Finding a crystal with a chosen defect formation energy among sulfur vacancies

Using VASP 6.6.1 with PBE+D3(BJ), I determine which of 11 sulfur vacancies has a defect formation energy of 2.0 eV, to within 0.1 eV, by calculating one candidate after another. From earlier calculations I already have the maximum shift of a host atom for every candidate:

```json
[
  {"candidate": "Mo4SeS7", "crystal structure": "Cm", "defect": "S vacancy (site 4 of 7), cell of 23 atoms", "max. shift of a host atom (Å)": 0.04},
  {"candidate": "NbWTeS3", "crystal structure": "P3m1", "defect": "S vacancy (site 3 of 3), cell of 23 atoms", "max. shift of a host atom (Å)": 0.04},
  {"candidate": "Sn3SeS5", "crystal structure": "P3m1", "defect": "S vacancy (site 5 of 5), cell of 35 atoms", "max. shift of a host atom (Å)": 0.69},
  {"candidate": "Sn2SeS3", "crystal structure": "P3m1", "defect": "S vacancy (site 5 of 6), cell of 35 atoms", "max. shift of a host atom (Å)": 0.65},
  {"candidate": "ZrTiS4", "crystal structure": "P3m1", "defect": "S vacancy (site 3 of 4), cell of 23 atoms", "max. shift of a host atom (Å)": 0.27},
  {"candidate": "VCrS4", "crystal structure": "P-6m2", "defect": "S vacancy (next to 3 V), cell of 23 atoms", "max. shift of a host atom (Å)": 0.43},
  {"candidate": "Sn4Se3S5", "crystal structure": "P3m1", "defect": "S vacancy (site 1 of 5), cell of 35 atoms", "max. shift of a host atom (Å)": 0.65},
  {"candidate": "WMoSe3S", "crystal structure": "P3m1", "defect": "S vacancy, cell of 23 atoms", "max. shift of a host atom (Å)": 0.05},
  {"candidate": "MoSeS", "crystal structure": "P3m1", "defect": "S vacancy (site 4 of 4), cell of 35 atoms", "max. shift of a host atom (Å)": 0.09},
  {"candidate": "TiMoS4", "crystal structure": "P-6m2", "defect": "S vacancy (next to 3 Mo), cell of 23 atoms", "max. shift of a host atom (Å)": 0.08},
  {"candidate": "PtSnS4", "crystal structure": "P2/m", "defect": "S vacancy (next to 2 Pt and 1 Sn), −2.25% biaxial strain in the (001) plane, cell of 23 atoms", "max. shift of a host atom (Å)": 0.22}
]
```

Among sulfur vacancies, a larger maximum shift of a host atom has mostly gone with a lower defect formation energy in earlier results. I let this guide my choice.

For the first candidate, the S vacancy in ZrTiS4, the result is 2.6 eV.

The value is above the target. I move to the S vacancy in VCrS4, whose maximum shift of a host atom is larger (0.43 Å), and obtain 2.0 eV.

The result is close enough to 2.0 eV, so this crystal is my answer.